## Finding the pressure that gives CuSbSO (R3m) a desired minimum direct gap

For CuSbSO (R3m), the pressure is sought at which its minimum direct gap comes to 1.657 eV, within 0.008 eV, by means of r2SCAN calculations performed with VASP. Before these calculations were carried out, the crystal structures had been relaxed with a different method, PBE. Calculations are available only at 0, 2, 4 and 8 GPa, so the answer can be given only in terms of these settings.

At 0 GPa, the initial run produces 1.580 eV. The opening run used a setting at the limit of the range, and its value turned out to be too low. This left only one side of the range open, so the search moved on to 4 GPa, where the value was 1.720 eV. A linear estimate based on the last two runs puts the target near 2.2 GPa. Since the closest setting available is 2 GPa, the run is made there, with a result of 1.657 eV. No further calculation is required, as this result already lies within the tolerance.

The table below summarises these runs, each listed in its place in the sequence of the work.

| pressure (GPa) | minimum direct gap (eV) |
|---|---|
| 0 | 1.580 |
| 4 | 1.720 |
| 2 | 1.657 |